At which thickness of a film with (11-20) faces would the surface energy of Ru (hcp) come to 3.42 J/m², within 0.01 J/m²? This was determined by PBE calculations in Quantum ESPRESSO. Only the settings 5.4, 6.8, 8.2 and 9.5 Å were available for the runs.

The first run, at 9.5 Å, gave 3.44 J/m². A value that was too high came from the first run, which had used the setting at the end of the range. The search therefore continued with 6.8 Å on the only side left, and this run gave 3.38 J/m². The target lay between the results at 6.8 Å and 9.5 Å, so the next run was made at 8.2 Å, between the two. It gave 3.42 J/m². This met the target: at 8.2 Å the value was 3.42 J/m², after three runs in total.